In this exercise we look for the share of P replaced by As at which AlGa2P3 (Cc) has a mean nearest-neighbour distance of 2.48 Å, within 0.01 Å. The calculations are done with MACE-MPA-0 in MACE. In this exercise the calculations can be carried out only at the settings 0, 16.7, 50, 83.3 and 100 %, so the answer must be chosen from among these values.

Starting at 50 %, we find 2.41 Å. The result falls short of the target. To learn which way to go, we add a run at 83.3 %, which yields 2.44 Å. Since the last step helped but fell short, we go on to 100 %, which gives 2.48 Å. Since this is close enough to the target of 2.48 Å, no further runs are needed.